Biaxial strain in the (11-20) plane and the in-plane stress of ZnTe (P6_422)

The task is to locate the biaxial strain in the (11-20) plane for which the in-plane stress of ZnTe (P6_422) equals −1.30 GPa, with a tolerance of 0.20 GPa. All runs use PBEsol in the unnamed code. Because the runs were restricted to -2.4, -1.2, +1.2 and +2.4 %, intermediate settings are not considered here.

At −2.4 %, the initial calculation yields −2.60 GPa.

Given that more stretching needs more tensile stress, and that the present value is too low, the setting −1.2 % follows. Its result is −1.27 GPa. In total two runs were needed, as this result falls within the tolerance.